The effective electron mass across crystals that contain scandium and a match to the target

Here is how I searched 12 crystals that contain scandium for an effective electron mass of 2.154 mₑ, to within 0.030 mₑ. Each candidate was calculated separately with rev-vdW-DF2 in CP2K. Before these calculations I had relaxed the crystal structures with PBEsol.

The table below lists the minimum direct gap of each candidate, which I took from earlier calculations.

| candidate | structure | minimum direct gap (eV) |
|---|---|---|
| YSc2Al2N5 | Immm | 0.80 |
| ScAlP2 | P3m1 | 1.78 |
| Sc2AlGa2N5 | R3m | 1.35 |
| Sc3In2N5 | C2/m | 1.36 |
| YSc2In2N5 | Immm | 1.16 |
| YScNb2O8 | P2 | 3.50 |
| Ba2ScNbO6 | Pmm2 | 1.39 |
| YScAlN3 | P3m1 | 2.57 |
| ScGaO3 | Cm | 2.90 |
| YSc2InN4 | P2/m | 0.77 |
| Sc4InN5 | I4/m | 1.49 |
| Sc2InBN4 | P2/m | 1.21 |

Earlier results for crystals that contain scandium show that those with a larger minimum direct gap mostly have a larger effective electron mass, so I used that to guide my choice.

For Sc2InBN4, my first calculation, I got 0.290 mₑ.

That was too low. I tried ScGaO3 next, with a minimum direct gap of 2.90 eV, which is larger, and found 0.409 mₑ.

Too low. Next I took YScNb2O8, whose minimum direct gap is larger (3.50 eV), and got 2.149 mₑ.

So this one fits, and I did not need to look further.